## Selection of a crystal with a given maximum zone-centre phonon frequency without LO shift from crystals that contain gallium

The question is which of 12 crystals that contain gallium has a maximum zone-centre phonon frequency without LO shift of 587 cm⁻¹, within 10 cm⁻¹. The maximum zone-centre phonon frequency without LO shift is calculated for one candidate at a time with PET-OMat-S in UPET 0.3.1. Values of volume per atom, known for each candidate from previous calculations, are summarised in the following table.

```
candidate    structure  volume per atom (Å³)
GaAuO2            R-3m                12.533
Ti6GaPb          P-6m2                17.590
Ti2GaRh           Pmmm                15.311
Ti3Ga2Cu3B        Amm2                13.751
TiGa3In2Sb6       Pmm2                32.548
Rb2GaTlCl6      P4/mmm                31.531
YSc2GaN4        I4/mmm                12.082
GaFe3N           Pm-3m                10.271
GaIn6As6P          R3m                28.399
AlGa2In2Sb5        R3m                32.675
ScGaInN3          P3m1                11.451
AlGaInP3          Imm2                22.588
```

Previous calculations on crystals that contain gallium mostly show a lower maximum zone-centre phonon frequency without LO shift for those with a larger volume per atom. The search was guided accordingly.

A first calculation for Ti3Ga2Cu3B yields 495 cm⁻¹. Too low a value is found, so the search moves to a smaller volume per atom. For GaFe3N, with 10.271 Å³, 582 cm⁻¹ is obtained. This crystal matches the target of 587 cm⁻¹ within the tolerance and is taken as the result of the search.